Finding the biaxial strain in the (0001) plane that gives C (R-3m) a target mean nearest-neighbour distance

Using GFN1-xTB in tblite, the biaxial strain in the (0001) plane was adjusted from run to run to bring the mean nearest-neighbour distance of C (R-3m) to 1.3849 Å, within 0.0040 Å. The available settings are limited to -4.5, -3, -1.5 and 0 %.

The search begins at 0 %, which yields 1.4189 Å. The value so far is too high. Since stretching a crystal usually moves its atoms apart, the next run used -3 %, which gave 1.3764 Å. With -3 % and 0 % on either side of the target, -1.5 % is chosen in between, yielding 1.3977 Å. No setting meets the target. The results for the neighbouring settings -3 % and -1.5 % lie either side of 1.3849 Å, but neither falls within the tolerance. The closer of the two is -3 %, at 1.3764 Å, and a straight line between them reaches 1.3849 Å at about -2.4 %.